## Tuning the mean nearest-neighbour distance of Si2GeC (P-4m2) by strain along [110] under uniaxial stress

The question was at which strain along [110] under uniaxial stress the mean nearest-neighbour distance of Si2GeC (P-4m2) reached 2.088 Å, within 0.001 Å. I answered it with calculations using PET-OMat-S in UPET. Only the settings -1.6, -0.8, 0, +0.8 and +1.6 % were available for runs, so I could not check anything in between.

The first run, at −0.8 %, gave 2.079 Å. With the result too low, I used the fact that stretching a crystal usually moves its atoms apart to pick the side of the next step. 0 % gave 2.082 Å.

From a linear estimate based on the last two runs, the target lay at about +1.60 %. I used +1.6 %, the nearest setting available, and got 2.088 Å. That was within the tolerance of the target, so the search stopped there.